This part of the data set records a search for the thickness of a film with (11-20) faces that brings the mean nearest-neighbour distance of Be2Cd2TeS3 (P3m1) to 2.287 Å, to within 0.003 Å, using calculations with PBE in GPAW 26.7.0. Calculations in this data set can be run only at 3.9, 5.9, 7.8 and 9.8 Å, and no intermediate settings are available.

The first run, at 3.9 Å, gives 2.230 Å. The search began at one end of the settings, where the result turned out too low. Only one direction was left open after that, and the following run, at 5.9 Å, gave 2.271 Å.

The previous step was in the right direction but too small. A run further on, at 9.8 Å, returns 2.287 Å. The result falls within the tolerance around the target 2.287 Å, which ended the search after three runs.